We have been working through 10 iron-doped crystals that contain platinum to find one with a change in volume per atom of -0.99 %, within 0.06 %, by calculating the change in volume per atom of each candidate in turn with PBE in VASP. As a starting point, the distance to the site's neighbours of each candidate, obtained in earlier calculations, is given in the table below.

| candidate | crystal structure | defect | mean distance to neighbours (Å) |
|---|---|---|---|
| Ni3PtSi8 | P4/mmm | Fe-doped, cell of 24 atoms | 2.3293 |
| PtSnSe4 | Imma | Fe-doped, cell of 24 atoms | 2.4558 |
| Al4CuPt | Cmme | Fe-doped, cell of 36 atoms | 2.9844 |
| BaPtSb | P-6m2 | Fe-doped, cell of 24 atoms | 2.5772 |
| PdPtSi | half-Heusler | Fe-doped, cell of 24 atoms | 2.3573 |
| Cu2Pt | P-3m1 | Fe-doped, cell of 27 atoms | 2.6608 |
| AlPt3 | Cu3Au type | Fe-doped, cell of 32 atoms | 2.7627 |
| PtTeSe | P-3m1 | Fe-doped, cell of 24 atoms | 2.5644 |
| ZnPtSn2 | P-3m1 | Fe-doped, cell of 36 atoms | 2.6635 |
| PtRhO4 | Cmmm | Fe-doped, cell of 24 atoms | 1.9137 |

Earlier results for iron-doped crystals that contain platinum show that those with a larger distance to the site's neighbours mostly also have a larger change in volume per atom, and this was used to guide the choice of candidates.

A first calculation, for Fe-doped Ni3PtSi8, yielded a change in volume per atom of -1.25 %.

That was lower than wanted, so the search continued with Fe-doped PtSnSe4, which has a larger distance to the site's neighbours at 2.4558 Å. Its result was -1.34 %.

The value for Fe-doped PtSnSe4 went the wrong way, contrary to the rule we had assumed, so other influences besides the distance to the site's neighbours must play a part. We kept searching. Since the value lay below the target, the next candidate was Fe-doped PtTeSe, which has a larger distance to the site's neighbours of 2.5644 Å, and its calculation returned -0.99 %.

This brought the search to an end after three runs: Fe-doped PtTeSe gives -0.99 %, as close to -0.99 % as required.